Share of Nb replaced by Zr as a means of setting the lattice parameter c of NbAs (I4_1md)

Using UPET and PET-OMAD-S, a series of runs was performed on NbAs (I4_1md) to locate the share of Nb replaced by Zr at which its lattice parameter c equals 11.6511 Å within 0.0100 Å. The setting may take the values 0, 5.56, 10 and 25 % and no others.

At 25 %, the initial calculation yields 11.8407 Å.
The value from the first run, taken at an end of the range, was too high. Since the search cannot go further in that direction, it proceeds to 10 %, where the value is 11.6985 Å.
A linear estimate from the last two results places the target near 5.0 %, so the next run is made at 5.56 %, yielding 11.6530 Å.
The tolerance is satisfied with this run, which concludes the search after three runs.